## A crystal of specified volume per atom from crystals of space group Pm-3n

Target: a volume per atom of 12.325 Å³ within 0.200 Å³, among 10 crystals of space group Pm-3n. Each candidate is calculated in turn with PBEsol in GPAW. The candidates, with their known mean atomic mass:

| candidate | mean atomic mass (u) |
|---|---|
| Nb3Sn | 99 |
| Nb3Ge | 88 |
| Nb3Si | 77 |
| V3Ga | 56 |
| Nb3Pb | 121 |
| Ta3Sn | 165 |
| Ta3Ga | 153 |
| VGa3 | 65 |
| V3Ni | 53 |
| V3Ge | 56 |

The choice is guided by earlier results for crystals of space group Pm-3n: where the mean atomic mass is higher, the volume per atom is mostly larger as well.

Starting with Nb3Ge gives 16.580 Å³. Since the value is too high, the search moves to a lower mean atomic mass: V3Ni (53 u), giving 12.334 Å³. With the result inside the tolerance of the target, this crystal is the one sought. The search took two runs.